### Setting the mean nearest-neighbour distance of Zn4SeS3 (P3m1) by varying the biaxial strain in the (0001) plane

We ask at which biaxial strain in the (0001) plane the mean nearest-neighbour distance of Zn4SeS3 (P3m1) reaches 2.341 Å, within 0.001 Å. We answer this with PBEsol calculations in GPAW. Calculations are available only at 0, +0.5, +1 and +1.5 %.

Our first run uses 0 % and returns 2.332 Å.

The result to date is too low. The next step follows from the fact that stretching a crystal usually moves its atoms apart. Setting +0.5 % gives 2.335 Å.

A straight line through the last two runs reaches the target near +1.50 %. The nearest available setting is +1.5 %. It gives 2.341 Å.

It matches 2.341 Å within the tolerance. The search ends after three runs.